We sought which of 8 crystals of three elements has an energy of the first bright exciton of 4.441 eV, within 0.030 eV, calculating the energy of the first bright exciton one candidate at a time with HSE06+BSE in VASP 6.6.1. The geometries were taken from earlier relaxations performed with PBEsol.

The following table lists the mean atomic mass, already known, for each of the candidates.

| candidate | mean atomic mass (u) |
|---|---|
| HfTiO4 (P2_1/m) | 48 |
| ZrHfO4 (P2_1/m) | 56 |
| MgNb2O6 (C2/m) | 34 |
| MgTa2O6 (C2/m) | 54 |
| LiTaO3 (R3c) | 47 |
| MgV2O6 (C2/m) | 25 |
| KTaO3 (R-3) | 54 |
| Mg2GeO4 (I-42d) | 26 |

Since earlier results for crystals of three elements show that a higher mean atomic mass mostly goes with a higher energy of the first bright exciton, the candidates are chosen with this in mind.

We began with LiTaO3, whose energy of the first bright exciton comes out as 4.892 eV. The value lies above the target, and the next candidate, MgNb2O6, has a lower mean atomic mass of 34 u. It yields 4.428 eV. As this value agrees with 4.441 eV within the tolerance, this is the crystal sought, and the search ends here.